This entry tracks a search over pressure for GeSe2 (I-42d). The target is a density of 4.97 g/cm³ within 0.06 g/cm³, and each run uses PET-MAD-S 1.6 in UPET. Available settings for the runs: 0, 2, 4, 6 and 8 GPa, and no others.

The search starts at 0 GPa, which gives 4.55 g/cm³. Current result is too low, and pressure raises the density. That points to 4 GPa, which comes out at 5.33 g/cm³. Drawing a straight line through the two latest results puts the target at about 2.2 GPa, so 2 GPa is used as the nearest available setting. Result: 5.00 g/cm³. Close enough to 4.97 g/cm³. Done after three runs.